Here we search among 13 crystals of two elements for a crystal with a band gap of 3.4 eV, give or take 0.4 eV. Each candidate is calculated separately with DD-RSH-CAM in VASP 6.6.1. It is important to know that the atomic positions and cell shapes came from an earlier relaxation with HSE06.

For each candidate the mean atomic mass is known in advance, as the following table shows.

| candidate | structure | mean atomic mass (u) |
|---|---|---|
| LiO | P4_2/mnm | 11 |
| SnS2 | Fd-3m | 61 |
| SnO2 | rutile | 50 |
| TiO2 | Fd-3m | 27 |
| HfS2 | Pca2_1 | 81 |
| SrSe | CsCl type | 83 |
| SiGe | zinc blende | 50 |
| ScN | zinc blende | 29 |
| TeO2 | P4_12_12 | 53 |
| GaN | wurtzite | 42 |
| NaO | P4_2/mnm | 19 |
| SiO2 | P3_221 | 20 |
| SiO2 | P6_322 | 20 |

We can let earlier results guide the search. Among crystals of two elements, those with a higher mean atomic mass have mostly shown a smaller band gap. A first calculation for SiO2 (P6_322) gives 10.8 eV. This is too high, so we next try a crystal with a higher mean atomic mass: HfS2, whose mean atomic mass is 81 u. It gives 1.8 eV. The result is too low. Following our rule, we turn to SnS2, which has a lower mean atomic mass of 61 u, and obtain 2.5 eV. Estimate by straight line: mean atomic mass ≈ 35 u. Next ScN (29 u): 4.1 eV. A linear estimate from the last two results gives a mean atomic mass of about 43 u. The closest remaining candidate is GaN, at 42 u. The result is 3.6 eV. Since this result falls within the tolerance, we have found the crystal that matches 3.4 eV, after five runs.